At which biaxial strain in the (0001) plane does the band gap of Al2SeS (P-6m2) reach 1.17 eV, within 0.01 eV? We answer this with LDA calculations in SIESTA. Structures used here come from earlier relaxations with PBE+D3(BJ). The setting can take the values 0, +1.5, +3 and +4.5 %, and runs at intermediate settings are not possible.

A first run at +3 % yields 0.96 eV.

The first value is too low, and one point gives no direction. The run at +1.5 % returns 1.06 eV.

The straight line through the last two results meets the target at roughly -0.1 %. Running at the nearest setting, 0 %, gives 1.17 eV.

That meets the target of 1.17 eV within the tolerance. The search ends after three runs.

Every run described above appears in the following table, in order of execution.

| strain (%) | band gap (eV) |
|---|---|
| 3 | 0.96 |
| 1.5 | 1.06 |
| 0 | 1.17 |